Which shear strain between [100] and [001] gives YRhRu2Si2 (Cmmm) a mean nearest-neighbour distance of 2.518 Å? A deviation of up to 0.001 Å is accepted. The mean nearest-neighbour distance is calculated with PBEsol in GPAW. Calculations can be done for 0, +1.12, +2.25 and +3.38 % and for no other setting.

At +3.38 %, the result is 2.501 Å. The value from the first run is too low. That run used an extreme setting, so every remaining setting lies on one side. We try +1.12 % next and get 2.516 Å. The last step went the right way, but not far enough. We go further, to 0 %, and get 2.523 Å. The search ends without a match. The target, 2.518 Å, lies between the results for 0 % and +1.12 %, and both miss the tolerance. Closest: +1.12 %, giving 2.516 Å. Linear interpolation puts the target near +0.8 %.